For YCuO2 (P6_3/mmc), the strain along [0001] under uniaxial stress is varied until the minimum direct gap equals 2.678 eV within 0.006 eV. All runs use PBEsol in SIESTA 5.4.2. Only the settings -1.6, -0.8, 0, +0.8 and +1.6 % can be used for runs.

The first run is made at −1.6 %. Result: 2.723 eV.

The result from the first run, made at one end of the settings, is too high. The search is thus confined to one side, and −0.8 % follows. The value obtained is 2.697 eV.

A linear estimate from the last two runs puts the target near −0.22 %. The closest setting available is 0 %, which gives 2.667 eV.

The search ends without a match. Between −0.8 % and 0 %, which are adjacent settings, the target of 2.678 eV is crossed, but neither result is within the tolerance. Closest: 0 %, giving 2.667 eV. By linear interpolation, the target would be reached at about −0.29 %.